Which of 15 films with (110) faces that contain tin has a surface energy of 0.58 J/m², within 0.05 J/m²? To find out, the surface energy is calculated with SevenNet-l3i5 in SevenNet 0.13.0, one candidate at a time.

Each candidate's mean nearest-neighbour distance has been calculated before, and those values are collected below.

```json
[
  {"candidate": "PtSn4(110)", "crystal structure": "Ccce", "film": "8.4 Å", "mean nearest-neighbour distance (Å)": 2.729},
  {"candidate": "TiFe2Sn(110)", "crystal structure": "Heusler", "film": "6.3 Å", "mean nearest-neighbour distance (Å)": 2.509},
  {"candidate": "SiSn3(110)", "crystal structure": "I-42d", "film": "5.6 Å", "mean nearest-neighbour distance (Å)": 2.870},
  {"candidate": "LiSn(110)", "crystal structure": "P2/m", "film": "8.1 Å", "mean nearest-neighbour distance (Å)": 2.967},
  {"candidate": "SnPb2S3(110)", "crystal structure": "I4/mmm", "film": "11.9 Å", "mean nearest-neighbour distance (Å)": 2.692},
  {"candidate": "Cu2AuSn3(110)", "crystal structure": "C2/m", "film": "8.2 Å", "mean nearest-neighbour distance (Å)": 2.644},
  {"candidate": "CdSnAs2(110)", "crystal structure": "I-42d", "film": "8.6 Å", "mean nearest-neighbour distance (Å)": 2.633},
  {"candidate": "MgSnPb4S6(110)", "crystal structure": "P2/m", "film": "3.6 Å", "mean nearest-neighbour distance (Å)": 2.614},
  {"candidate": "Ni3Sn4(110)", "crystal structure": "C2/m", "film": "3.9 Å", "mean nearest-neighbour distance (Å)": 2.556},
  {"candidate": "Sn7Se5S2(110)", "crystal structure": "C2/m", "film": "8.1 Å", "mean nearest-neighbour distance (Å)": 2.720},
  {"candidate": "SnO2(110)", "crystal structure": "rutile", "film": "10.2 Å", "mean nearest-neighbour distance (Å)": 2.053},
  {"candidate": "SnSe(110)", "crystal structure": "rock salt", "film": "8.4 Å", "mean nearest-neighbour distance (Å)": 2.808},
  {"candidate": "AuSn4(110)", "crystal structure": "Ccce", "film": "8.7 Å", "mean nearest-neighbour distance (Å)": 2.852},
  {"candidate": "PbSnS2(110)", "crystal structure": "P4/mmm", "film": "5.9 Å", "mean nearest-neighbour distance (Å)": 2.633},
  {"candidate": "TiCo2Sn(110)", "crystal structure": "Heusler", "film": "8.5 Å", "mean nearest-neighbour distance (Å)": 2.533}
]
```

Earlier results for films with (110) faces that contain tin offer a useful guide: among them, a larger mean nearest-neighbour distance mostly goes with a lower surface energy. That pattern shapes the choice of which candidate to try. The search starts with Sn7Se5S2(110), which gives 0.20 J/m². The result falls short, which calls for a crystal with a smaller mean nearest-neighbour distance. The choice falls on TiCo2Sn(110), at 2.533 Å, and the calculation gives 1.30 J/m². A straight line through the last two results puts the target at a mean nearest-neighbour distance of about 2.655 Å. Of the crystals left, Cu2AuSn3(110) comes closest with 2.644 Å, and it gives 0.58 J/m². The result sits close enough to the target to settle the matter, and the search ends with this crystal after three runs.